## Target maximum zone-centre phonon frequency without LO shift within crystals that contain lead

Among 15 crystals that contain lead, the search looks for a maximum zone-centre phonon frequency without LO shift of 716.77 cm⁻¹, within 30.00 cm⁻¹. Each candidate is calculated in turn with PBEsol in VASP 6.6.1.

The table lists the mean nearest-neighbour distance of every candidate, taken from earlier calculations.

```
candidate	mean nearest-neighbour distance (Å)
SnPb3Te4 (R3m)	3.184
Si5PbN8 (R-3m)	1.856
SrTiSnPbO6 (P4mm)	2.097
MgPb3S4 (R-3m)	2.836
YbPd2Pb2 (I4/mmm)	2.842
Pb3TeSe2 (I4/mmm)	3.052
BaAlPb (P-6m2)	3.055
BaPb3 (Cu3Au type)	3.550
SiPbC2 (P6_3mc)	1.969
MoPb2 (P6_422)	2.956
Li3GaPbTe4 (P-43m)	2.761
BaSn2PbS4 (C2/m)	2.857
PtPb2 (fluorite)	2.905
ScNbPb2O6 (Amm2)	2.031
PbBr2 (fluorite)	3.149
```

The choice is guided by earlier results for crystals that contain lead: where the mean nearest-neighbour distance is larger, the maximum zone-centre phonon frequency without LO shift is mostly lower. BaSn2PbS4 is run first and yields 229.44 cm⁻¹. The result falls short, so the search moves to a smaller mean nearest-neighbour distance: ScNbPb2O6 (2.031 Å) yields 732.75 cm⁻¹. This is the crystal that was sought, and the search ends.